### A worked example: biaxial strain in its plane and the film height of Hf2TeSe3 (single layer)

For Hf2TeSe3 (single layer), we look for the biaxial strain in its plane that gives a film height of 3.38 Å (within 0.01 Å). Calculations with PET-OMAD-S in UPET 0.3.1 will tell us. Runs are possible at 0, +0.8, +1.6 and +2.4 %, and at no other setting.

We begin with a run at 0 %. It returns 3.44 Å.

We started at the extreme setting. The value was too high. So we can only move in one direction, and +0.8 % comes next. It gives 3.41 Å.

A linear estimate gives about +1.60 %. We pick +1.6 %, the closest available setting. The run gives 3.38 Å.

That is within the tolerance, so the search ends.

The runs above are summarised below. Read the table from top to bottom to follow the order of work.

\begin{tabular}{lr}
\hline
strain (\%) & height (Å) \\
\hline
0 & 3.44 \\
0.8 & 3.41 \\
1.6 & 3.38 \\
\hline
\end{tabular}